The question here is at which biaxial strain in the (010) plane the density of TiBr2F2 (Cmmm) reaches 3.24 g/cm³, to within 0.01 g/cm³. We answer it with PBE+D3(BJ) calculations in VASP 6.6.1. Keep in mind that the search is limited to the settings -0.8, 0, +0.8 and +1.6 %, because runs can only be carried out at these.

The first run, at 0 %, gives 3.32 g/cm³. The result so far is too high. Since stretching a crystal usually lowers its density, the next setting should lie on the side that corrects this, so we ran +1.6 %, which gave 3.23 g/cm³. This meets the target within the tolerance, and the search stops here. All together, two runs were made. If we interpolate between the runs, the setting for exactly 3.24 g/cm³ comes out at about +1.422 %.